### On the biaxial strain in the (10-10) plane required for a prescribed mean nearest-neighbour distance of GeSiC2 (P-6m2)

We determine the biaxial strain in the (10-10) plane at which the mean nearest-neighbour distance of GeSiC2 (P-6m2) reaches 1.823 Å to within 0.001 Å, using rev-vdW-DF2 calculations performed with VASP. In the present work, only the settings -2.25, -1.5, -0.75 and 0 % were accessible to calculation.

The first run, at 0 %, gives 1.829 Å. The current value is too high. As stretching a crystal usually moves its atoms apart, the appropriate next setting is -0.75 %, for which the calculation returned 1.823 Å. This value lies within the tolerance, and the search therefore ends after two runs.